Which share of I replaced by H brings the Debye temperature of NaI (rock salt) to 478.72 K, give or take 20.00 K? The calculations below, done with PET-OMAD-S in UPET 0.3.1, settle it. Runs were only possible at 0, 25, 75 and 100 %, so the answer is limited to those points.

The first run, at 25 %, gives 185.36 K.

That is too low, and one run doesn't show which way to go, so the second run is at 0 %. It gives 156.68 K.

On the other side, at 75 %, the result is 278.10 K.

That moved the right way but not far enough, so the next run is at 100 %, further on. It gives 485.76 K.

With that, the target is met within tolerance and no further runs are needed.

Exactly 478.72 K would fall at about 99.2 %, interpolated between the runs.

Below is each run mentioned above, listed in the order it was made.

```
share replaced (%)  elastic Debye temperature (K)
25                                         185.36
0                                          156.68
75                                         278.10
100                                        485.76
```